In this section, the biaxial strain in the (010) plane was sought at which the strain normal to the plane of TiTaSi4 (F222) reached 0.456 % to within 0.100 %. The runs were made with PET-OMat-S in UPET 0.3.1. No settings other than -2, -1, +1 and +2 % could be used for the runs.

The value obtained in the first run, at -2 %, was 1.047 %. Because a crystal that is stretched in a plane usually gets thinner across it, and the value up to this point was too high, -1 % was taken as the next setting. It yielded 0.491 %. Since the value was within the tolerance, the search concluded, having required two runs in all.